One of 10 crystals of three elements is to be identified whose Debye temperature comes to 327 K, within 20 K. The candidates are calculated in turn with r2SCAN+D3(BJ)-ATM in the unnamed code. The mean atomic mass of each candidate is already known and is listed in the following table.

| candidate | mean atomic mass (u) |
|---|---|
| ScInO3 (R3c) | 41.55 |
| Ga2SbAs (P3m1) | 84.03 |
| Au2BrF (I4_1md) | 123.21 |
| LiAuO (I4/mmm) | 73.30 |
| Al3Sb2As (P3m1) | 66.56 |
| Zn2SnO4 (spinel) | 44.78 |
| Si3SnO8 (Immm) | 27.58 |
| In2SeS (Pmn2_1) | 85.17 |
| Zn2SeS (P-4m2) | 60.45 |
| AlInO3 (R3c) | 37.96 |

The selection relies on a trend found earlier for crystals of three elements: a higher mean atomic mass mostly accompanies a lower Debye temperature. For LiAuO, the first candidate, the calculation gives 240 K. Since the value is too low, the search moves to a lower mean atomic mass and takes Zn2SeS (60.45 u), which yields 315 K. This crystal is therefore the one sought, and the search ends.